Share of P replaced by As and the lattice parameter a of Al2Ga2P3N (Cm)

PBE calculations in VASP locate the share of P replaced by As that gives Al2Ga2P3N (Cm) a lattice parameter a of 10.435 Å, within 0.010 Å. We can run calculations only at 0, 33.3, 66.7, 83.3 and 100 %.

At 0 %, the first run yields 10.379 Å. The search opens at the extreme end of the range, and the result there is too low. That leaves settings on one side only. We run 33.3 % next and obtain 10.432 Å. That result meets the tolerance, and the search ends after two runs.